Zr2Ti2NbN5 (C2/m): thickness of a film with (100) faces needed for a chosen surface energy

For Zr2Ti2NbN5 (C2/m), the thickness of a film with (100) faces is varied until the surface energy is 2.831 J/m² within 0.005 J/m². Each run is a PBEsol calculation in GPAW. Calculations are available at 4.5, 8.9, 13.4 and 17.9 Å and at no other settings.

The first run, at 17.9 Å, gives 2.779 J/m². Result too low at the extreme setting used first. Only one side is left to try, starting with 13.4 Å: 2.816 J/m². Not far enough yet. The next run, further along at 8.9 Å, gives 2.829 J/m². Target reached within the tolerance after three runs, so no further runs are needed.

Runs described so far, listed in the order made:

| thickness (Å) | surface energy (J/m²) |
|---|---|
| 17.9 | 2.779 |
| 13.4 | 2.816 |
| 8.9 | 2.829 |